We want to find the share of C replaced by Si at which CN (Pnnm) has a lattice parameter b of 7.2909 Å, give or take 0.1000 Å. To get there we run PBEsol calculations in the unnamed code. Keep in mind that runs are possible only at 0, 25, 50, 75 and 100 %, and at no other setting.

We begin at 25 %, which gives 5.8152 Å.

The value is below the target, and one point doesn't show us the direction. A second run at 0 % gives 5.2833 Å.

The linear estimate from the last two runs is about 94 %. We take 100 %, the nearest setting we have, which gives 7.2354 Å.

That is within the tolerance, and the search stops after three runs.

To keep track, this is the full list of runs, in the order they were done.

| share replaced (%) | b (Å) |
|---|---|
| 25 | 5.8152 |
| 0 | 5.2833 |
| 100 | 7.2354 |